What we want is the biaxial strain in the (0001) plane at which MnCd4S5 (R3m) has a volume per atom of 22.60 Å³, give or take 0.05 Å³. To find it, we run LDA calculations in Quantum ESPRESSO. The runs available to us cover -3, -2, -1 and 0 %, and nothing in between.

The first run, at -1 %, gives 22.93 Å³. We are too high at this point. The physics helps here: stretching a crystal usually gives it more volume. So we move to -3 %, and that gives 22.45 Å³. From a linear estimate based on the last two runs, the target should be near -2.4 %, so the next run is at -2 %, the nearest available, giving 22.69 Å³. No available setting works. The target of 22.60 Å³ lies between the results for -3 % and -2 %, two neighbouring settings, yet both miss the tolerance. Of the two, -2 % is closest with 22.69 Å³. Drawing a line between them, we would hit the target near -2.4 %.